From a set of 10 crystals that contain tin, a crystal with a band gap of 0.5 eV, within 0.1 eV, is to be found by successive r2SCAN calculations with VASP. The mean atomic mass of each candidate, known beforehand, is listed below.

```
candidate    structure  mean atomic mass (u)
SiSnPbC             Cm                  91.5
CoCu2SnS4         Fmm2                  54.1
ZrSnO4            Cmmm                  45.7
Ge4SnPb4C          R3m                 125.0
Si2Ge2SnC         Imm2                  55.4
Mg3Sn2As2O2     I4/mmm                  54.7
Ge3Sn3N8          R-3m                  49.0
Ge3Sn2Te4Se        R3m                 104.5
Hg2GeSnBi3P         P1                 156.3
Ba4SnPb3S8          P1                  96.6
```

Among crystals that contain tin, a smaller band gap has mostly been found together with a higher mean atomic mass in earlier work. The selection is guided accordingly. Mg3Sn2As2O2 is calculated first and gives 0.0 eV. Since this result is too low, a crystal with a lower mean atomic mass is selected next: Ge3Sn3N8, with 49.0 u, which gives 0.9 eV. The value exceeds the target, so a candidate with a higher mean atomic mass is chosen. For CoCu2SnS4 (54.1 u), 0.5 eV is obtained. This result is within the tolerance, so this crystal was identified as the one sought.